### Which of the crystals of space group I-42d has the band gap we are after?

In this exercise, we search 16 crystals of space group I-42d for one with a band gap of 1.85 eV, to within 0.10 eV. Each candidate is calculated separately with PBE in VASP. Earlier calculations give the formation energy of each candidate, listed in the table below.

```
candidate  formation energy (eV/atom)
AlAgS2                        -0.7636
GeSnN2                         0.3409
GaInN2                        -0.1581
ZnGeP2                        -0.2240
Si2PbN4                       -0.2441
BeSiN2                        -1.2246
CuInS2                        -0.4881
CuSnP2                        -0.0215
ZnBi2S4                       -0.4152
CuGeP2                        -0.0536
MgSnAs2                       -0.3133
CuBS2                         -0.3463
SiSnC2                         0.2763
CuSiP2                        -0.1368
CuPbP2                         0.1431
SiSe2                         -0.4231
```

Earlier results for crystals of space group I-42d show that those with a higher formation energy mostly have a smaller band gap. We use this to guide the choice.

For CuGeP2, our first candidate, the calculation gives 0.00 eV. Since we are below the target, we move to a lower formation energy and try AlAgS2, with a formation energy of -0.7636 eV/atom. This gives 1.88 eV. This is within the tolerance, so this crystal is the one we were looking for.